# Pressure as a control parameter for the lattice parameter a of Na6AsPO8 (P23)

This section determines the pressure at which the lattice parameter a of Na6AsPO8 (P23) equals 5.8355 Å to within 0.0100 Å, using PET-OMat-S calculations in UPET. Calculations can be carried out only at 0, 2.5, 5 and 7.5 GPa.

The search begins at 5 GPa, where the value is 5.8982 Å. The current value is too high. It is known that pressure usually shortens the lattice parameters. The search therefore moves to 7.5 GPa, which yields 5.8329 Å. The result is within the tolerance, so the search is complete after two runs.